# Matching a wanted volume per atom within crystals that contain oxygen

The question is which of 11 crystals that contain oxygen has a volume per atom of 12.38 Å³. A tolerance of 0.20 Å³ is allowed. Each candidate is calculated one at a time with PBE+U in VASP 6.6.1. The mean atomic mass is known for all candidates. The table gives it.

```json
[
  {"candidate": "MgTi2Ni2O8", "structure": "Cmce", "mean atomic mass (u)": 28.1},
  {"candidate": "GaCd2NiO5", "structure": "Ima2", "mean atomic mass (u)": 48.1},
  {"candidate": "Li2CrSiO5", "structure": "Pmn2_1", "mean atomic mass (u)": 19.3},
  {"candidate": "RbFeSe2O8", "structure": "P321", "mean atomic mass (u)": 35.6},
  {"candidate": "LaCrSeO6", "structure": "P-31c", "mean atomic mass (u)": 40.7},
  {"candidate": "Mg2CoO3", "structure": "Immm", "mean atomic mass (u)": 25.9},
  {"candidate": "LiTaNiO4", "structure": "C2", "mean atomic mass (u)": 44.4},
  {"candidate": "Li5Mn5Co2O12", "structure": "C2", "mean atomic mass (u)": 25.8},
  {"candidate": "Sr3MnO5", "structure": "I4/mcm", "mean atomic mass (u)": 44.2},
  {"candidate": "Na2V4O9", "structure": "C2/m", "mean atomic mass (u)": 26.2},
  {"candidate": "Mn2FeReO6", "structure": "P2_1/c", "mean atomic mass (u)": 44.8}
]
```

The choice rests on earlier results for crystals that contain oxygen. There, a higher mean atomic mass mostly comes with a larger volume per atom.

Mn2FeReO6 is calculated first. Its volume per atom is 11.24 Å³. The result lies below the target. So we move to a higher mean atomic mass. GaCd2NiO5, with 48.1 u, gives 12.22 Å³. This crystal meets the target of 12.38 Å³. The search stops here.